At which strain along [001] under uniaxial stress does the magnetocrystalline anisotropy energy of MnCo (CsCl type) come to 0.05 meV/atom, to within 0.01 meV/atom? Calculations with LDA in GPAW are used to find out. Runs are limited to 0, +1.5, +3 and +4.5 %.

The first run, at +3 %, gives 0.03 meV/atom. This is below the target. Since one run does not show which direction to take, a second run is made at +1.5 %. It gives 0.02 meV/atom.

The result moved away from the target. A run on the opposite side, at +4.5 %, yields 0.05 meV/atom. This meets the target of 0.05 meV/atom within the tolerance, and the search stops here.